To find which of 16 crystals that contain bismuth reaches a net spin moment per atom of 0.27 μB within 0.05 μB, we ran PBE calculations in VASP, one candidate at a time.

The table below lists the mean nearest-neighbour distance of each candidate, taken from earlier calculations.

```
candidate          structure  mean nearest-neighbour distance (Å)
LaGdPt2Bi2             P-4m2                                2.968
Mn6GaBi                P-6m2                                2.534
RuBiO3      cubic perovskite                                2.155
InCo4Bi                P-6m2                                2.500
ErBi               rock salt                                3.195
EuBi2ClO4             P4/mmm                                2.427
Ca3VBiO7                I4mm                                2.079
BaMnBiAs              I4/mmm                                2.967
MnCoBi2Sb2                Pm                                2.601
MnSnBi                  Fmmm                                2.907
YFeBiO                P4/nmm                                2.484
AlNiBi2O6             P4/mmm                                2.052
Cs2VBiO4                  C2                                2.201
GaCo4Bi                P-6m2                                2.417
YMnBi2                I4/mmm                                3.041
ScRu2BiO6                 R3                                2.096
```

Earlier results for crystals that contain bismuth showed that those with a larger mean nearest-neighbour distance mostly have a larger net spin moment per atom. This guided the choice of candidates.

For InCo4Bi, the first candidate, the result was 0.68 μB.

This was too high, so a crystal with a smaller mean nearest-neighbour distance came next: RuBiO3, whose mean nearest-neighbour distance is 2.155 Å. It gave 0.21 μB.

Following a straight line through the last two points, we aimed for a mean nearest-neighbour distance of about 2.199 Å. The nearest remaining crystal, Cs2VBiO4 at 2.201 Å, gave 0.25 μB.

The result was within the tolerance, and the search ended with this crystal.